For Te (P3_121), we look for the biaxial strain in the (0001) plane that gives a mean nearest-neighbour distance of 2.8218 Å, to within 0.0009 Å. Each run is an r2SCAN calculation in GPAW 26.7.0. The choice is restricted to -1, 0, +1 and +2 %, since these are the only settings at which a run can be made.

Starting at +2 %, we find 2.8105 Å. Starting at an end of the range gave a value that was too low. That leaves a single direction to search in, and the next choice is +1 %. It yields 2.8161 Å. A linear estimate from the last two runs puts the target near 0.0 %. The nearest setting we can use is 0 %, and it gives 2.8223 Å. This result lies within the tolerance, which completes the search.